Which of 12 crystals that contain gallium has an effective electron mass of 0.348 mₑ, within 0.010 mₑ? We calculate the effective electron mass one candidate at a time with PBEsol in SIESTA.

From earlier calculations, the band gap is already known for every candidate:

| candidate | structure | band gap (eV) |
|---|---|---|
| AlGa2In5P8 | Pm | 0.920 |
| LiGaO2 | R-3m | 3.806 |
| AlGa3InP5 | R3m | 1.069 |
| ZnGa4CdSe8 | C2 | 1.370 |
| Ga2InAs2P | Imm2 | 0.442 |
| Ga3InP4 | P3m1 | 0.831 |
| Al3Ga2As2P3 | R3m | 1.199 |
| NaGaS2 | I4/mcm | 2.402 |
| GaInO3 | C2/m | 1.377 |
| YScAlGaN4 | Cm | 1.035 |
| AlGaTeS2 | Cc | 1.850 |
| NaGaSe2 | I4/mcm | 1.544 |

For crystals that contain gallium, earlier calculations suggest that the band gap and the effective electron mass tend to rise together: a larger band gap mostly means a larger effective electron mass. That guides which candidate to try.

First up is GaInO3, with an effective electron mass of 0.191 mₑ. Too low a value calls for a larger band gap. The candidate NaGaS2, with 2.402 eV, is calculated next and gives 0.422 mₑ. From a straight line through the last two results, the target lies at a band gap of about 2.074 eV. The best match left is AlGaTeS2, with 1.850 eV, and it gives 0.350 mₑ. With that, the crystal we were after is found, after three runs.